Finding a crystal with a chosen band gap among crystals that contain molybdenum

In this example we had 10 crystals that contain molybdenum and wanted to find one with a band gap of 2.964 eV, within 0.100 eV. We calculated the band gap with optB88-vdW in SIESTA, one candidate at a time. As a first step, done beforehand, the crystal structures had been relaxed with r2SCAN+D3(BJ).

Before starting, we collected the known mean atomic mass of each candidate in a table.

| candidate | structure | mean atomic mass (u) |
|---|---|---|
| Mo2SeS3 | Imm2 | 61 |
| W2Mo2Te5Se3 | Pm | 120 |
| NbMo3Se8 | Pmm2 | 84 |
| ZrHfMo4O16 | C2/m | 41 |
| ReW2MoS8 | P-6m2 | 76 |
| Mo2SeS3 | P2_1/m | 61 |
| HfMo2O8 | C2/m | 45 |
| WMoS4 | Cm | 68 |
| NbWMo2S8 | Pmm2 | 60 |
| WMoSe3S | Cm | 91 |

Among crystals that contain molybdenum, a higher mean atomic mass had mostly gone together with a smaller band gap in earlier results. This pattern helped us decide which candidate to try.

The first candidate was WMoSe3S, and its band gap came out as 0.877 eV.

This was too low, so next we chose a crystal with a lower mean atomic mass: HfMo2O8, whose mean atomic mass is 45 u. It gave 2.987 eV.

This was the crystal we had been looking for, so the search stopped here.